# Finding a crystal with the required maximum zone-centre phonon frequency without LO shift among crystals of three elements

We seek, among 14 crystals of three elements, one with a maximum zone-centre phonon frequency without LO shift of 569 cm⁻¹ (tolerance 30 cm⁻¹). Candidates are calculated one by one with PET-MAD-S 1.6 in UPET.

Known values of mean atomic mass for the candidates:

```
candidate,structure,mean atomic mass (u)
TaSbO5,Pmc2_1,54.67
InAu3Sn4,P-3m1,147.57
PtMoS4,Imma,69.88
TaSbC2,P3m1,81.68
GaAlN2,P-4m2,31.18
GaInBi2,P3m1,150.63
CaGeN2,R-3m,35.18
Nb2AsP,P-6m2,72.93
In5TlBi6,P-4m2,169.36
Cd5PbTe6,C2/m,127.90
Si4GeC,Cm,32.83
Hf3W3Sb2,R32,166.31
Ti3SiB2,P6_3/mmc,32.22
InAu3Sb2,I4/mmm,158.21
```

Earlier results suggest that, for crystals of three elements, a higher mean atomic mass usually comes with a lower maximum zone-centre phonon frequency without LO shift, so we choose accordingly.

1. The calculation for Nb2AsP, taken first, gives 367 cm⁻¹.
2. Below target, so the next candidate has a lower mean atomic mass. This is CaGeN2, at 35.18 u, giving 981 cm⁻¹.
3. A linear estimate from the last two results gives a mean atomic mass of roughly 60.51 u. The closest remaining candidate is TaSbO5, at 54.67 u, which gives 976 cm⁻¹.
4. Since the value exceeds the target, we choose a higher mean atomic mass: PtMoS4 (69.88 u), which gives 370 cm⁻¹.

Result: no crystal found. On the evidence so far and the rule behind the search, the mean atomic mass of the crystal sought is expected to lie between 54.67 u and 69.88 u. The remaining candidates all fall outside this range. For reference, the closest value was 370 cm⁻¹, obtained for PtMoS4.